The search covers 17 crystals of space group P4/mmm, with a target linear thermal expansion coefficient at 300 K of 12.89 ×10⁻⁶/K and a tolerance of 1.00 ×10⁻⁶/K. The linear thermal expansion coefficient at 300 K of one candidate at a time is calculated with PBEsol in Quantum ESPRESSO. For each candidate, the Debye temperature from previous calculations is given in the table below.

| candidate | elastic Debye temperature (K) |
|---|---|
| CsRbI2 | 100 |
| NaAgCl2 | 219 |
| ZrHf3N4 | 543 |
| Sr2SeS | 297 |
| NiIrSi4 | 378 |
| LaScAs2 | 323 |
| ZrAl | 419 |
| CsRbF2 | 191 |
| ScInN2 | 622 |
| TaMo3 | 409 |
| TiNbH4 | 556 |
| ScAlRh2 | 445 |
| TiVC2 | 983 |
| MgCdO2 | 499 |
| VPd | 467 |
| BaSrCl4 | 215 |
| NiCu | 425 |

As a guide, earlier data on crystals of space group P4/mmm show that the linear thermal expansion coefficient at 300 K is mostly smaller for those whose Debye temperature is higher.

Candidate 1 is NiCu, and the result is 11.73 ×10⁻⁶/K. The value lies below the target, so TaMo3, whose Debye temperature is lower at 409 K, is calculated next. It gives 4.91 ×10⁻⁶/K. Against the rule of thumb, TaMo3 moved the result away from the target. The Debye temperature is therefore not the only factor, and the search goes on. Since the value falls short of the target, a crystal with a lower Debye temperature is chosen next. This is Sr2SeS, at 297 K, which gives 14.31 ×10⁻⁶/K. A linear estimate based on the last two results points to a Debye temperature of about 314 K, and LaScAs2, the nearest remaining candidate at 323 K, yields 13.40 ×10⁻⁶/K. The search ends here, since this crystal meets the target within the tolerance.